One candidate at a time, LDA calculations in Quantum ESPRESSO 7.5 give the band gap of 13 crystals that contain aluminium until one reaches 3.91 eV, within 0.20 eV. All crystals were relaxed with PBE first.

Already at hand is the mean atomic mass of every candidate:

```
candidate      structure  mean atomic mass (u)
Al2Ga3As5          I-4m2                 63.77
Ta3Al4C6            R-3m                 55.60
Mg2AlGaIn2O8          Pm                 35.92
AlW              WC type                105.41
ZrAl2PbO6          I-42m                 44.84
Al2AsP               R3m                 39.96
ScAlO3              C2/m                 23.99
Al3In3SbAs3P2       P31m                 69.49
YSc4Al4InN10         P-1                 31.58
ZrAlCu2          Heusler                 61.32
TaAlO4              C2/m                 45.32
Al2GaIn9As12          Cm                 85.67
Sc2AlN3            P-3m1                 26.49
```

Among crystals that contain aluminium, those with a higher mean atomic mass mostly have a smaller band gap, according to earlier results. The choice follows that.

Al2AsP comes first, with a band gap of 1.30 eV. To bring the value up, the next candidate has a lower mean atomic mass: ScAlO3 (23.99 u). It returns 3.93 eV. The search ends here, after two runs. This crystal is the one sought.